Target: a transverse speed of sound of 2.484 km/s, with a tolerance of 0.090 km/s. Candidates: 11 crystals of four elements. Each is calculated in turn with PET-OMat-S in UPET.

From earlier calculations, the mean nearest-neighbour distance of each candidate is already known:

```
candidate    structure  mean nearest-neighbour distance (Å)
NiAgAu2Sn2        Cmcm                                 2.74
Li2AlGaGe2        Ima2                                 2.60
MnFeC2O6           R-3                                 1.48
Cs2SnICl5         I4mm                                 2.83
Al6Sb3As2P          Cm                                 2.50
ZnCdHgSe3         C222                                 2.60
GaIn2Sb2N         P3m1                                 2.44
Ni2IrRuSi8      P4/mmm                                 2.38
Al3In5Sb6P2         Pm                                 2.63
AlGaInAs3         Pmm2                                 2.53
Al2In2SbAs3         Pm                                 2.55
```

Earlier results for crystals of four elements point to a trend. A larger mean nearest-neighbour distance mostly comes with a lower transverse speed of sound, so we pick candidates accordingly.

The calculation for Al3In5Sb6P2, our first candidate, gives a transverse speed of sound of 2.218 km/s.

Because the result is too low, AlGaInAs3 is calculated next. Its mean nearest-neighbour distance of 2.53 Å is smaller, and it yields 2.618 km/s.

A straight line through the last two results puts the target at a mean nearest-neighbour distance of about 2.56 Å. Of the remaining candidates, Al2In2SbAs3 comes closest, with 2.55 Å, and gives 2.490 km/s.

The result is close enough to 2.484 km/s, so we have found the crystal we were after.